**Search over pressure for a chosen band gap of Li3BiS3 (R3c)**

Using PBEsol in ABINIT, I search for the pressure that gives Li3BiS3 (R3c) a band gap of 1.80 eV, with a tolerance of 0.02 eV. The workflow only runs at a fixed set of settings, so I can choose among 0, 5, 10, 15 and 20 GPa and no other values.

My first run is at 0 GPa and gives 2.51 eV.

Because the first run, at the end of the range, gave a value that was too high, I could only move in one direction. I chose 5 GPa and obtained 2.11 eV.

Drawing a straight line through the last two points, I expect the target at about 8.9 GPa. The run at 10 GPa, the nearest setting, gives 1.88 eV.

The change helped but not enough. Going on to 15 GPa, I get 1.76 eV.

No setting meets the target. Settings 10 GPa and 15 GPa are neighbours, and 1.80 eV falls between their results, yet both miss by more than the tolerance. I report 15 GPa as the closest, at 1.76 eV, and note that linear interpolation puts the target near 13.3 GPa.